**Finding the biaxial strain in the (001) plane that gives CaF2 (fluorite) a chosen mean nearest-neighbour distance**

We seek the biaxial strain in the (001) plane at which CaF2 (fluorite) has a mean nearest-neighbour distance of 2.391 Å, to within 0.003 Å, and we use AM05 in SIESTA 5.4.2 to find it. The calculations cover only the settings 0, +1.5, +3 and +4.5 %.

We start the search at 0 %, which gives 2.358 Å. So far the value is too low. Given that stretching a crystal usually moves its atoms apart, the search turns to +1.5 %, where the calculation yields 2.376 Å. A linear estimate from the last two runs places the target near +2.8 %. We run at +3 %, the closest available setting, and obtain 2.393 Å. This meets the target 2.391 Å within the tolerance and ends the search after three runs.

The table that follows records each of these runs, arranged in the order in which they took place.

| strain (%) | mean nearest-neighbour distance (Å) |
|---|---|
| 0 | 2.358 |
| 1.5 | 2.376 |
| 3 | 2.393 |